Here I look among 10 crystals that contain arsenic for one with a band gap of 0.659 eV within 0.030 eV, calculating each candidate in turn with optB88-vdW in CP2K 2026.2. Below is the mean atomic mass of every candidate, known before the search.

```
candidate	structure	mean atomic mass (u)
TaAs	rock salt	128
GaIn3As4	P-43m	89
AuSnAs	C2	130
In2AsP	R3m	84
AlInAsP	P3m1	62
Al3BAs2P2	P3m1	38
AlInBiAs	P3m1	106
LuScAs2O8	I-4m2	41
Mg4As2Se	P-6m2	47
YPbAsI2	P-6m2	125
```

I choose using a trend from earlier results for crystals that contain arsenic: where the mean atomic mass is higher, the band gap is mostly smaller.

1. For Mg4As2Se, my first candidate, I obtain 0.321 eV.
2. The result is below the target. Next I try Al3BAs2P2, whose mean atomic mass is lower (38 u), and obtain 0.644 eV.

This is the crystal I was looking for, found after two runs.